## The density of states near the Fermi level across films with (11-20) faces that contain gold and the search for a chosen value

Among 10 films with (11-20) faces that contain gold, the search is for a crystal with a density of states near the Fermi level of 0.26 states/eV per atom, within 0.02 states/eV per atom, and the candidates are taken one by one and calculated with PBE using SIESTA 5.4.2. As a starting point, the table below collects the mean nearest-neighbour distance of each candidate, as obtained in earlier calculations.

\begin{tabular}{lrrr}
\hline
candidate & crystal structure & film & mean nearest-neighbour distance (Å) \\
\hline
AuPdSn2(11-20) & – & 8 Å, Sn at the surface & 2.77 \\
NiAuSn2(11-20) & P-3m1 & 10.4 Å & 2.63 \\
CuAu2Pd3(11-20) & – & 8 Å, Cu at the surface & 2.65 \\
AuPd(11-20) & – & 8 Å, Au at the surface & 2.76 \\
ZnAu2Pd3(11-20) & – & 8 Å, Zn at the surface & 2.69 \\
AgAu(11-20) & R-3m & 4.4 Å & 2.91 \\
Ag2Au3Hg(11-20) & – & 9 Å, Hg at the surface & 2.87 \\
ZnAg2Au3(11-20) & – & 9 Å, Zn at the surface & 2.79 \\
MgAg2Au3(11-20) & – & 9 Å, Mg at the surface & 2.85 \\
InAuPdSn(11-20) & – & 8 Å, In at the surface & 2.77 \\
\hline
\end{tabular}

For films with (11-20) faces that contain gold, earlier results indicate that a larger mean nearest-neighbour distance mostly comes with a lower density of states near the Fermi level. This relation is used to direct the search.

For the first candidate, Ag2Au3Hg(11-20), the result is 0.33 states/eV per atom.

The result lies above the target, so the next candidate should have a larger mean nearest-neighbour distance. This is AgAu(11-20), whose mean nearest-neighbour distance is 2.91 Å, and it yields 0.27 states/eV per atom.

This crystal thus meets the target of 0.26 states/eV per atom, which concludes the search.